Screening of crystals that contain tin for a specified minimum direct gap

We require a crystal, from 16 crystals that contain tin, whose minimum direct gap is 1.739 eV (tolerance 0.100 eV). Each candidate is calculated in turn with VASP at the r2SCAN level. For each candidate, the volume per atom from previous calculations is tabulated below.

| candidate | structure | volume per atom (Å³) |
|---|---|---|
| Tl2SnBr6 | Fm-3m | 32.617 |
| ZrNiSn | half-Heusler | 19.056 |
| CsSnP | P4/nmm | 41.764 |
| NaLiSn4Cl10 | I422 | 26.324 |
| SnSiO4 | P2_12_12 | 9.692 |
| Cd2SnO4 | Pbam | 12.776 |
| HfSnO4 | Pnc2 | 12.024 |
| Rb2SnBr6 | Fm-3m | 34.534 |
| ZrTiSn2S8 | C2/m | 22.932 |
| Li8ZrSnO8 | Amm2 | 10.458 |
| Hf3SnO8 | P2 | 12.066 |
| Ba4CaSn5O15 | P4/mmm | 13.914 |
| SnO2 | rutile | 12.145 |
| SrZr2SnO6 | P4/mmm | 14.294 |
| Li2ZnSnS4 | I-42m | 21.126 |
| CsRbSnI5Br | Imm2 | 43.978 |

The selection draws on earlier results for crystals that contain tin, in which a larger volume per atom has mostly been accompanied by a smaller minimum direct gap.

We began with Li2ZnSnS4, which gives 2.291 eV.

The value exceeds the target. We therefore moved to NaLiSn4Cl10, whose volume per atom is larger at 26.324 Å³, and obtained 3.245 eV.

NaLiSn4Cl10 went the wrong way, against the expected trend. Evidently the volume per atom does not decide the matter alone. Since the value is too high, the search moves to a larger volume per atom and takes CsSnP (41.764 Å³), which yields 1.235 eV.

The last two results, joined by a straight line, point to a volume per atom of about 37.892 Å³. Rb2SnBr6, with 34.534 Å³, is the closest remaining candidate and gives 1.680 eV.

The result lies within tolerance of the target of 1.739 eV, so the search closes with this crystal.